Which of 15 crystals of space group P-4m2 has a formation energy of −2.3967 eV/atom, within 0.1000 eV/atom? To answer this, we calculated the formation energy of the candidates one at a time, with SevenNet-0+D3(BJ) in SevenNet 0.13.0. For each of the candidates, the mean nearest-neighbour distance is available from previous calculations, as shown below.

| candidate | mean nearest-neighbour distance (Å) |
|---|---|
| Ba2Sr4SnPbO2 | 2.83 |
| CuAgBr2 | 2.50 |
| Zr3HfO8 | 2.09 |
| LuNbO4 | 2.12 |
| In2BiSb | 2.86 |
| In2BiAs | 2.74 |
| NbAlO4 | 1.92 |
| MgMnTe2 | 2.73 |
| Al4BiSb3 | 2.68 |
| MgMnSe2 | 2.54 |
| ScNbO4 | 2.05 |
| Ga4BiSb3 | 2.66 |
| Rb4Al3GaO8 | 2.15 |
| Al2SbAs | 2.52 |
| Zr3TiO8 | 2.06 |

For crystals of space group P-4m2, previous results indicate that the formation energy tends to be higher where the mean nearest-neighbour distance is larger, and the choice of the next candidate followed this trend. Our starting point was Zr3TiO8, for which the calculation gave −3.2677 eV/atom. The result was too low. We therefore chose a candidate with a larger mean nearest-neighbour distance, LuNbO4 with 2.12 Å, and obtained −3.0463 eV/atom. That was lower than wanted, so the search continued with Rb4Al3GaO8, which has a larger mean nearest-neighbour distance at 2.15 Å. Its result was −2.4246 eV/atom. With this result the sought crystal had been found, and no further candidates were examined.